**A target minimum optical phonon frequency among crystals that contain silicon**

We have 9 crystals that contain silicon and want the one whose minimum optical phonon frequency is 116.94 cm⁻¹, within 5.00 cm⁻¹. Each candidate gets its own LDA calculation in SIESTA, one after another. To start with, this is the volume per atom of each candidate from earlier calculations:

| candidate | volume per atom (Å³) |
|---|---|
| Ga2SiTe (P3m1) | 25.146 |
| NaAlSi (P4/nmm) | 19.767 |
| Si3N4 (I-43d) | 9.464 |
| Si2GeSn (R3m) | 23.929 |
| MgZnSi2O6 (R3) | 8.709 |
| AlSiPS (P3m1) | 20.538 |
| SiPbC2 (P-4m2) | 13.634 |
| Si5Ge3 (P-43m) | 20.765 |
| Si5Sn (P3m1) | 21.930 |

For crystals that contain silicon, earlier results show that the volume per atom and the minimum optical phonon frequency mostly move in opposite directions, with a larger volume per atom going along with a lower minimum optical phonon frequency, and that guides the search. Beginning with Si5Ge3, we get a minimum optical phonon frequency of 95.02 cm⁻¹. Since that is too low, NaAlSi, with a smaller volume per atom of 19.767 Å³, is next. Result: 114.45 cm⁻¹. That settles it: this crystal is the one we were looking for.